**The pressure required for a chosen change in volume per atom in SrO (CsCl type)**

We wish to determine the pressure for which SrO (CsCl type) has a change in volume per atom of -10.90 %, allowing a tolerance of 0.50 %. Each trial is a calculation with PBEsol, carried out in Quantum ESPRESSO 7.5. Runs may be carried out at 5, 10, 15 and 20 GPa, and at no other settings.

The first run, at 5 GPa, gives -4.40 %. The first run was made at the extreme setting, and the value obtained is too high. Only settings on one side remain, so 15 GPa is taken next. It gives -10.89 %. This agrees with the target within the tolerance, and the search concludes.